For Ga5InN6 (Cm), we seek the strain along [100] under uniaxial stress that brings the band gap to 1.07 eV, allowing a deviation of 0.01 eV. The values come from VASP calculations with PBEsol. Calculations are available at 0, +1, +2 and +3 % and at no other settings.

At 0 %, the starting point, the result is 1.25 eV. The first run was placed at one end of the range of settings, and its result came out too high. Only settings on one side are left to try, so the search moves to +1 %, which gives 1.19 eV.

The linear estimate from the last two runs is about +3.0 %, and the nearest available setting, +3 %, yields 1.07 eV. Here the result agrees with the target of 1.07 eV to within the tolerance, and the search closes after three runs.